**Tuning the mean nearest-neighbour distance of GdYTe2 (P-6m2) by biaxial strain in the (11-20) plane**

The target is a mean nearest-neighbour distance of 3.111 Å for GdYTe2 (P-6m2), with a tolerance of 0.003 Å. We vary the biaxial strain in the (11-20) plane and compute each setting with PBEsol in VASP. The setup permits runs at -1.2, 0, +1.2 and +2.4 %. No intermediate or further settings enter the calculation.

At -1.2 %, the first calculation yields 3.062 Å. So far the value is too low. We know that stretching a crystal usually moves its atoms apart. The next run therefore uses +1.2 % and returns 3.097 Å. A linear estimate from the last two runs places the target near +2.2 %. We run at +2.4 %, the closest setting available, and obtain 3.112 Å. This lies within the tolerance, and the search ends after three runs.